### Which pressure gives CuSbSO (R3m) the wanted electronic permittivity

Runs with PBE in VASP were used to locate the pressure at which the electronic permittivity of CuSbSO (R3m) equals 10.346 to within 0.060. We can run the calculations at 0, 2, 4 and 8 GPa and at no other setting.

The first run is at 2 GPa and gives 10.680.

That is too high, and one run does not show which way to go, so the second run is at 4 GPa. It gives 10.980.

A straight line through the last two runs reaches the target at about -0.2 GPa. The nearest available setting is 0 GPa, which gives 10.318.

The value is acceptably close to 10.346, so no further runs are needed.